Calculations with PBEsol+D3(BJ)-ATM in the unnamed code are used to determine the biaxial strain in the (110) plane at which the mean nearest-neighbour distance of ZrGeO4 (I-4m2) equals 1.9303 Å, within 0.0020 Å. Calculations can be carried out at the following settings only: 0, +1.5, +3 and +4.5 %.

At 0 %, the calculation yields 1.9239 Å.

It is known that stretching a crystal usually moves its atoms apart. With the current value too low, the setting is therefore moved to +1.5 %, and 1.9342 Å is obtained. The target of 1.9303 Å cannot be met with the available settings. It falls between the results for the adjacent settings 0 % and +1.5 %, neither of which is close enough. The setting +1.5 % is the nearest, with 1.9342 Å. By straight-line interpolation, the target would be reached at about +0.9 %.